Locating the biaxial strain in the (100) plane that yields a desired strain normal to the plane for W3Mo2N5 (Cm)

We determine the biaxial strain in the (100) plane at which W3Mo2N5 (Cm) attains a strain normal to the plane of 0.99 % to within 0.09 %, using r2SCAN in the unnamed plane-wave code. The accessible settings are restricted to -1, -0.5, +0.5 and +1 %.

We start at +1 % and obtain -0.87 %. +0.5 % is chosen next because the value is too low and a crystal that is stretched in a plane usually gets thinner across it. This run gives -0.44 %. A linear estimate from the last two points places the target near -1.16 %. We run the closest setting, -1 %, and obtain 0.95 %. This value falls inside the tolerance, which concludes the search.

All runs described above are listed below in the order performed.

```
strain (%),normal strain (%)
1,-0.87
0.5,-0.44
-1,0.95
```